## The band gap of HgTe (zinc blende) as a function of share of Hg replaced by Mg: locating a target value

We want to find the share of Hg replaced by Mg at which HgTe (zinc blende) has a band gap of 1.5 eV, to within 0.2 eV. The calculations are done with r2SCAN in VASP 6.6.1. Keep in mind that calculations are possible at 0, 25, 50, 75 and 100 % and at no other settings.

At 50 %, the first calculation gives 1.0 eV. Too low. To learn the direction, we make a second run at 25 %, which yields 0.3 eV.

A straight line through the last two runs reaches the target at about 68 %. The nearest available setting is 75 %, which gives 1.5 eV. Since this value is within the tolerance, we stop here, after three runs.